For Ga2AsN (Cm), we look for the biaxial strain in the (001) plane giving a density of 5.716 g/cm³, accepting results within 0.007 g/cm³. The calculations use r2SCAN in VASP. Only the settings -1, -0.5, 0, +0.5 and +1 % are available for runs in this workflow.

The search begins with a run at +1 %. The result is 5.661 g/cm³.

At this point the result is too low. It is known that stretching a crystal usually lowers its density, so the search moves to 0 %, obtaining 5.730 g/cm³.

Since 0 % and +1 % bracket the target, +0.5 % is tried next and gives 5.696 g/cm³.

As the neighbouring settings 0 % and +0.5 % bracket 5.716 g/cm³ but both miss the tolerance, the search closes without a result. The nearest value is 5.730 g/cm³, obtained at 0 %, and a straight line between the two results meets the target at approximately +0.21 %.